For BeTe (zinc blende), we want the share of Te replaced by S at which its mean nearest-neighbour distance equals 2.43 Å within 0.02 Å. Runs with PBEsol in VASP settle this. The settings available for the runs were 0, 25, 50, 75 and 100 %, and no others.

We start at 25 %, which gives 2.26 Å.

That is too low, and one run does not tell us which way to go, so a second run follows at 0 %. It gives 2.43 Å. That is close enough to the target of 2.43 Å, and the search stops after two runs.